Screening crystals that contain gallium by transverse speed of sound

The task is to find which of 10 crystals that contain gallium has a transverse speed of sound of 2.588 km/s, to within 0.080 km/s. Calculations with PET-OMat-S in UPET give the transverse speed of sound of one candidate at a time.

The table below collects the volume per atom of every candidate, taken from earlier calculations.

| candidate | structure | volume per atom (Å³) |
|---|---|---|
| Ga4SbAs3 | P6_3mc | 25.3 |
| Al3GaSb3As | R3m | 28.4 |
| TiGa2Ag | I-4m2 | 16.8 |
| GaN | wurtzite | 11.8 |
| V2GaC | R3m | 12.0 |
| Ga2InAs3 | I-4m2 | 25.7 |
| Al2Ga2SbAsP2 | P-4 | 23.6 |
| Sc3GaN4 | Cmmm | 11.2 |
| AlGa4Co5 | P4/mmm | 11.9 |
| Al4Ga4SbN7 | Cm | 12.9 |

For crystals that contain gallium, earlier results link a larger volume per atom to a lower transverse speed of sound in most cases, and the search relies on this link.

First in line is GaN, with a calculated transverse speed of sound of 4.453 km/s.

Since the value is too high, the search moves to Al2Ga2SbAsP2, whose volume per atom is larger at 23.6 Å³. Its result is 3.163 km/s.

The value lies above the target, and Al3GaSb3As, with a larger volume per atom of 28.4 Å³, comes next. The calculation yields 2.635 km/s.

With this result, the search has found the crystal it looks for.